This search finds the strain along [001] under uniaxial stress for which the minimum direct gap of Mg2AsP7 (P1) equals 0.667 eV within 0.006 eV. Calculations: TPSS, VASP. The relaxed structures come from HSE06. The available settings are -3, -2, -1 and 0 %. No other settings can be run.

First run: 0 %, giving 0.699 eV. The first run used an end setting and gave a value that was too high. Only settings on one side remain. The next is -2 %, which gives 0.627 eV.

A straight line through the last two runs reaches the target near -0.9 %. The closest available setting is -1 %, which gives 0.665 eV. That matches 0.667 eV within the tolerance, and the search is done.